I wanted one of 12 crystals of space group Cm with an effective hole mass of 0.23 mₑ, within 0.01 mₑ. The candidates were calculated one by one with r2SCAN+D3(BJ) in GPAW 26.7.0. From earlier calculations we already know the minimum direct gap of every candidate:

```
candidate   minimum direct gap (eV)
GaIn5Se6                       0.86
W3MoTeS7                       1.64
Hf2TiSe3S3                     0.55
Ga2InTeSe2                     0.90
Sb4Te2Se3S                     0.61
AlB3P4                         1.02
AlIn7Te8                       0.92
In4TeSeS2                      0.99
Al6Se5S                        1.69
Ga6Se5S                        1.56
Ga4TeSe3                       1.16
In6Se5S                        0.89
```

Earlier results for crystals of space group Cm show that a larger minimum direct gap mostly goes with a larger effective hole mass, so that's a useful guide for picking the next candidate.

1. Starting with In6Se5S, the calculated effective hole mass is 0.25 mₑ.
2. Since the result is above the target, I picked a crystal with a smaller minimum direct gap, GaIn5Se6 with 0.86 eV, and got 0.23 mₑ.

This crystal fits 0.23 mₑ, which means the search is over after two runs.